This workflow looks for the biaxial strain in the (001) plane that brings the net spin moment per atom of FeRu (P4/nmm) to 1.173 μB, allowing a deviation of 0.005 μB, and answers the question with PBEsol calculations in SIESTA 5.4.2. The available settings are -1.5, 0, +1.5 and +3 %, and runs at any other setting are not possible.

A first calculation at +1.5 % yields 1.123 μB. Because the result is too low and one run cannot tell which way to go, -1.5 % is tried as a second setting, giving 1.064 μB. The linear estimate from the last two runs is about +4.0 %. Taking the nearest available setting, +3 %, the calculation gives 1.173 μB. The value is close enough to the target, and the workflow ends the search at this point.

The table below lists every run described above, in the order in which it was made.

| strain (%) | net moment per atom (μB) |
|---|---|
| 1.5 | 1.123 |
| -1.5 | 1.064 |
| 3 | 1.173 |